## Search over biaxial strain in the (001) plane for a set maximum zone-centre phonon frequency without LO shift of InAlSb2 (P-4m2)

The question is which biaxial strain in the (001) plane brings the maximum zone-centre phonon frequency without LO shift of InAlSb2 (P-4m2) to 314 cm⁻¹, within 1 cm⁻¹. Calculations with PET-MAD-S 1.6 in UPET answer it. Runs are possible only at -2.25, -1.5, -0.75 and 0 %.

The first run, at 0 %, gives 307 cm⁻¹.
The first setting lay at the edge of the range. The resulting value was too low. The search could only continue in one direction. It continued with -0.75 %. The value there is 311 cm⁻¹.
A straight line through the last two runs reaches the target near -1.31 %. The nearest available setting is -1.5 %. It gives 314 cm⁻¹.
This meets the target of 314 cm⁻¹ within the tolerance. The search stops after three runs.